Screening of crystals that contain lead for a target minimum direct gap

The search concerned 11 crystals that contain lead. A minimum direct gap of 2.06 eV, with a tolerance of 0.07 eV, was to be found, and the candidates were calculated one at a time at the revTPSS level with VASP. The calculations were based on structures relaxed in advance with rev-vdW-DF2.

The table below gives the previously known mean atomic mass of each candidate.

```
candidate	structure	mean atomic mass (u)
MgPb3O4	P4mm	88.74
GePb3O4	Cm	94.78
CaPbCl4	P4/nmm	64.85
BaPbO2	Pma2	94.13
Pb8Te2Se3S3	Pm	140.37
Pb2SeS	Amm2	131.36
Pb2SeS	P4/mmm	131.36
SnPb4Te4S	R3m	149.00
MgPbO2	P4mm	65.88
Pb2SeS	R-3m	131.36
SnPbTeSe	R3m	133.12
```

The selection is guided by earlier results for crystals that contain lead, in which a higher mean atomic mass mostly went with a smaller minimum direct gap.

The first candidate was SnPb4Te4S, for which a minimum direct gap of 0.56 eV was obtained. The value falls short of the target. Accordingly, GePb3O4, whose mean atomic mass is lower at 94.78 u, was calculated next and yielded 1.91 eV. Drawing a straight line through the previous two results pointed to a mean atomic mass of about 88.76 u. Among those left, MgPb3O4 (88.74 u) was closest. Its result was 1.97 eV. Since the last result was too low, a candidate with a lower mean atomic mass was taken. For MgPbO2 (65.88 u), 2.06 eV was obtained. The target of 2.06 eV is thus met within the tolerance, and the search is concluded after four runs.